Let me now determine at which biaxial strain in the (110) plane the volume per atom of SiO2 (P4_12_12) equals 15.04 Å³ to within 0.05 Å³. I calculate it with LDA, running VASP 6.6.1. My calculations are limited to the following settings: 0, +1, +2 and +3 %.

I begin at 0 %, which gives 14.05 Å³. So far the result is too low, and I know that stretching a crystal usually gives it more volume. That points me to +1 %. It gives 14.40 Å³. Drawing a straight line through the last two results, I expect the target near +2.8 %. I take the closest available setting, +3 %, and get 15.05 Å³. This is close enough to the target of 15.04 Å³, and the search ends after three runs.

I collect every run from the steps above in the following table, in the order in which they were made.

| strain (%) | volume per atom (Å³) |
|---|---|
| 0 | 14.05 |
| 1 | 14.40 |
| 3 | 15.05 |